This memo describes a search for the biaxial strain in the (0001) plane at which ZnHgSeS (R3m) has a maximum zone-centre phonon frequency without LO shift of 280.2 cm⁻¹, with a tolerance of 1.0 cm⁻¹. The calculations use PBEsol in VASP. Only the following settings can be evaluated: -3, -1.5, 0, +1.5 and +3 %.

The search begins at 0 %, which gives 270.0 cm⁻¹.

Since the result falls short of the target and the direction is not yet known, a further run is made at +3 %, giving 260.4 cm⁻¹.

Drawing a straight line through the two most recent results gives an estimate of about −3.2 %. At −3 %, the nearest setting available, the value is 280.9 cm⁻¹.

This satisfies the tolerance, and the search is concluded.